For BaSrRu2O6 (Imm2), the pressure is varied until the lattice parameter c comes within 0.01 Å of 5.46 Å, with each setting calculated in VASP 6.6.1 at the PBEsol level. Runs are restricted to the settings 0, 5, 10 and 20 GPa.

Starting at 0 GPa, the first result is 5.62 Å. The next setting is 10 GPa, since the value so far is too high and pressure usually shortens the lattice parameters. The run with 10 GPa returns 5.53 Å.

The last two runs are joined by a straight line, which meets the target at roughly 17.8 GPa. A run at 20 GPa, the nearest available setting, yields 5.46 Å. The target is thereby met within the tolerance, so no further runs are made.